# Finding the biaxial strain in the (001) plane that gives ZrC (rock salt) a set mean nearest-neighbour distance

At which biaxial strain in the (001) plane would the mean nearest-neighbour distance of ZrC (rock salt) come to 2.3153 Å, within 0.0010 Å? We answered this with PET-OMAD-S runs in UPET 0.3.1. Only the settings 0, +0.75, +1.5 and +2.25 % were accessible to the calculations.

The search began at 0 %, with a result of 2.3343 Å.

With the first run at one end of the range and its value too high, the remaining settings all lay on one side. We ran +0.75 % next and obtained 2.3266 Å.

A linear estimate from the last two runs put the target near +1.85 %, so we ran at +1.5 %, the closest setting available. It gave 2.3190 Å.

Moving further in the same direction, we ran at +2.25 % and obtained 2.3124 Å.

No available setting reached the target of 2.3153 Å within the tolerance. It lay between the results for the neighbouring settings +1.5 % and +2.25 %, of which +2.25 % was closer at 2.3124 Å. Drawing a straight line between the two gave about +1.92 %.